A crystal with an effective electron mass of 0.32 mₑ, to within 0.01 mₑ, is to be found among 13 crystals that contain arsenic. Each candidate is calculated in turn with PW91 in SIESTA. Prior to these calculations, all structures were relaxed with PBEsol.

Earlier calculations provide the minimum direct gap of every candidate. The values are shown below.

\begin{tabular}{lrr}
\hline
candidate & structure & minimum direct gap (eV) \\
\hline
AlGa4AsP4 & Imm2 & 1.520 \\
Al5SbAs2P2 & I-4m2 & 1.035 \\
Ca3AsN & Pnma & 0.909 \\
B5SbAs2P2 & I-4m2 & 0.401 \\
AlGa5As6 & P3m1 & 0.709 \\
Al5GaAs6 & P3m1 & 1.340 \\
K4ZnAsP & R3m & 1.062 \\
Al2GaIn2As5 & Cm & 0.698 \\
AlGa2As3 & P3m1 & 0.719 \\
AlGa2AsP2 & P3m1 & 1.454 \\
Ga5SbAs2P2 & I-4m2 & 0.554 \\
KAsO2 & R-3m & 1.669 \\
Sr3AsN & Pnma & 0.735 \\
\hline
\end{tabular}

The choice was guided by earlier results for crystals that contain arsenic, in which the effective electron mass is mostly larger where the minimum direct gap is larger.

1. First, AlGa5As6 is calculated, giving an effective electron mass of 0.04 mₑ.
2. Since the value is too low, a candidate with a larger minimum direct gap is chosen. AlGa4AsP4 (1.520 eV) gives 0.32 mₑ.

The target of 0.32 mₑ is matched within the tolerance by this crystal, and the search was closed after two runs.